Which biaxial strain in the (0001) plane brings the in-plane stress of Ba4Ta2O9 (P6_3/m) to −3.658 GPa, within 0.400 GPa? PBEsol calculations in VASP are made at several settings to find out. The available settings are limited to -2.4, -1.2, +1.2 and +2.4 %.

At +1.2 %, the first result is 1.712 GPa. It is known that more stretching needs more tensile stress. The value so far being too high, −1.2 % was chosen next and gave −1.794 GPa. A linear estimate from the last two results puts the target near −2.5 %. The closest setting is −2.4 %, which gives −3.686 GPa. This meets the target of −3.658 GPa within the tolerance, and the search stops after three runs.